## SrZn2P2 (P-3m1): choice of pressure for a target density

Question: which pressure brings the density of SrZn2P2 (P-3m1) to 5.15 g/cm³, within 0.06 g/cm³? Method: PBEsol in VASP. Only 0, 3, 6 and 12 GPa can be used as settings.

The first calculation is done at 0 GPa. It gives 4.67 g/cm³. The value so far is too low. It is known that pressure raises the density. The next setting is therefore 3 GPa. It gives 4.86 g/cm³. A linear estimate from the last two runs puts the target near 7.6 GPa. The run is made at 6 GPa, the closest available setting. The result is 5.02 g/cm³. The last change moved the value the right way. Going further, to 12 GPa, gives 5.31 g/cm³. The search ends without a match. The target of 5.15 g/cm³ falls between the results for the neighbouring settings 6 GPa and 12 GPa. Neither result is within the tolerance. The best is 6 GPa, with 5.02 g/cm³. A straight line between them would reach the target at about 8.7 GPa.